The task is to find, among 11 crystals that contain gallium, a crystal whose volume per atom is 11.53 Å³. A deviation of 0.60 Å³ is allowed. The calculations use PET-OMat-S in UPET, one crystal after another.

We start from the mean atomic mass, which is known for all candidates:

| candidate | structure | mean atomic mass (u) |
|---|---|---|
| Al2GaInSbAs3 | Pm | 73 |
| YGa3N4 | P3m1 | 44 |
| Al2GaPtRu2 | Cmmm | 87 |
| Ga6Sb2AsP3 | P1 | 69 |
| GaInAsP | Pmc2_1 | 73 |
| Ga2In2BiP3 | Cm | 84 |
| K3GaF6 | Fm-3m | 30 |
| Al2Ga2SbAsP2 | C2 | 57 |
| ScGaBN3 | P-3m1 | 28 |
| Sc3GaN4 | I4/mmm | 33 |
| Mn6Ga2CN | P4/mmm | 50 |

To choose, we look at earlier results for crystals that contain gallium. There, a larger volume per atom mostly goes with a higher mean atomic mass.

First we calculate K3GaF6. This gives 17.44 Å³. The result lies above the target. So we turn to ScGaBN3, which has a lower mean atomic mass of 28 u. Its value is 10.98 Å³. This crystal is the one we were looking for.